At which biaxial strain in the (0001) plane does the band gap of Al2GaInO6 (R3) come to 2.620 eV, within 0.030 eV? Calculations with PBE in Quantum ESPRESSO 7.5 are used to answer this. Calculations are available only at the following settings: -1, 0, +1 and +2 %.

At +1 %, the first run yields 2.805 eV. The value is too high. One run does not indicate the direction, so a second run follows at −1 %, giving 3.125 eV. A linear estimate based on the last two runs points to about +2.2 %, and the nearest available setting, +2 %, yields 2.621 eV. The result agrees with the target of 2.620 eV within the tolerance, so no further runs were made.